This search looks for the pressure that gives VGaO4 (Cmmm) a volume per atom of 9.296 Å³ ± 0.040 Å³. The runs are made with PBEsol in Quantum ESPRESSO. The available settings are limited to 0, 5, 10 and 15 GPa.

At 0 GPa, the first calculation gives 9.836 Å³. So far the value is too high. It is known that pressure lowers the volume per atom. This points to 10 GPa as the next setting. The result is 9.402 Å³.

The step helped but did not reach the target. A further step to 15 GPa gives 9.226 Å³. The target 9.296 Å³ is bracketed by two neighbouring settings, 10 GPa and 15 GPa. Both results lie outside the tolerance. So no setting is found. The closest is 15 GPa, which gives 9.226 Å³. Linear interpolation suggests about 13.0 GPa.